We determine the share of Zr replaced by Hf at which the lattice parameter a of ZrPtGe (half-Heusler) reaches 6.129 Å within 0.001 Å, using PBEsol calculations in GPAW 26.7.0. Runs are available at 0, 25, 50 and 75 % and at no intermediate values.

Starting from 50 %, the result is 6.119 Å. The value falls short of the target. Since a single run gives no direction, we try 75 % next, obtaining 6.115 Å. Reversing direction, we run at 25 % and obtain 6.124 Å. Moving further in the same direction, we run at 0 % and obtain 6.128 Å. This lies within the tolerance of the target, so the search ends after four runs.